The aim is to find which of 17 crystals that contain sodium has a density of 1.216 g/cm³, within 0.100 g/cm³. The density is calculated for one candidate at a time with MS2 in GPAW. The table below lists each candidate together with its mean atomic mass, which is already known.

| candidate | structure | mean atomic mass (u) |
|---|---|---|
| Na2TiWO6 | R3 | 37.37 |
| Na3BrCl2 | P-6m2 | 36.63 |
| Na3LiI4 | P-43m | 72.94 |
| Na3LiBr4 | P-43m | 49.44 |
| NaLi2Sb | Heusler | 39.66 |
| NaLiH2 | P4/mmm | 7.99 |
| NaLi2As | Heusler | 27.95 |
| Na2HI | P4/mmm | 43.47 |
| NaCaF3 | cubic perovskite | 24.01 |
| NaLi2P | Heusler | 16.96 |
| NaLaSe2 | R-3m | 79.96 |
| Na4HI3 | Pm-3m | 59.21 |
| Na3LiH4 | Pm-3m | 9.99 |
| Na2Se | antifluorite | 41.65 |
| NaH | rock salt | 12.00 |
| Na2LiInP2 | P-4m2 | 38.28 |
| Na2InAgP2 | P-4m2 | 55.10 |

Among crystals that contain sodium, earlier calculations indicate that those with a higher mean atomic mass generally also have a higher density, and the selection was made on this basis.

The first calculation, for Na2LiInP2, yields a density of 3.124 g/cm³. This result is too high, so a crystal with a lower mean atomic mass is taken next: NaLiH2, with 7.99 u. It gives 1.208 g/cm³. Its value lies within the tolerance, and it is thus the crystal sought.